### What biaxial strain in the (001) plane gives PtH4 (I4_1md) the band gap we want?

We want the biaxial strain in the (001) plane at which PtH4 (I4_1md) has a band gap of 2.860 eV, to within 0.010 eV, and we find it with HSE06@PBE calculations in GPAW. For the geometry, an earlier relaxation with PBEsol was used. Results can be obtained for -2, -1, 0, +1 and +2 % and nothing in between.

To begin with, a run at 0 % gives 2.975 eV. That is too high, and a single run does not show which way to go, so the next run is at -1 %. It gives 2.923 eV.

The linear estimate from the last two runs is about -2.2 %. The nearest setting to that is -2 %, and the run there gives 2.865 eV. That is close enough, and the search ends.